Goal: a band gap of 2.48 eV (tolerance 0.01 eV) for Mg3Zn2O5 (R-3m), by adjusting the pressure. Method: PBE in VASP 6.6.1. In this setup, runs are possible only at 0, 2, 4 and 8 GPa.

The first run, at 0 GPa, gave 2.23 eV. Because the first result was too low at the extreme setting, only one side of the range is left to search. I took 2 GPa next and obtained 2.29 eV. From a straight line through the last two runs I expected the target near 8.3 GPa. The run at 8 GPa, the nearest setting, gave 2.48 eV. The result lies within the tolerance of the target, so no further runs are needed.